Matching a target band gap within a set of crystals of space group P-4m2

We want to find which of 14 crystals of space group P-4m2 has a band gap of 2.4 eV, within 0.1 eV. We calculate the band gap for one candidate at a time with PW91 in VASP 6.6.1. The table below lists the volume per atom for each candidate, taken from earlier calculations.

| candidate | volume per atom (Å³) |
|---|---|
| ZnCdTe2 | 32.770 |
| YTaO4 | 11.661 |
| CdHgS2 | 26.552 |
| Si3Ge4Sn | 23.921 |
| TaAlO4 | 10.086 |
| LaTaO4 | 12.765 |
| ZrHfS4 | 20.652 |
| ZrGeO4 | 11.006 |
| GeSn3 | 33.434 |
| ScTaO4 | 10.805 |
| GaInN2 | 13.799 |
| HfSiC2 | 13.247 |
| Si3Ge4Pb | 24.604 |
| ZrTiO4 | 10.835 |

Earlier results for crystals of space group P-4m2 show that those with a larger volume per atom mostly have a smaller band gap. I use this to guide the choice. The first candidate is ZrGeO4, and its band gap is 0.9 eV. This is below the target, so we pick a crystal with a smaller volume per atom next: TaAlO4, with a volume per atom of 10.086 Å³. It gives 3.0 eV. To bring the result down, we look for a crystal with a larger volume per atom. ZrTiO4, at 10.835 Å³, gives 2.3 eV. This matches 2.4 eV within the tolerance, so the search ends here after three runs.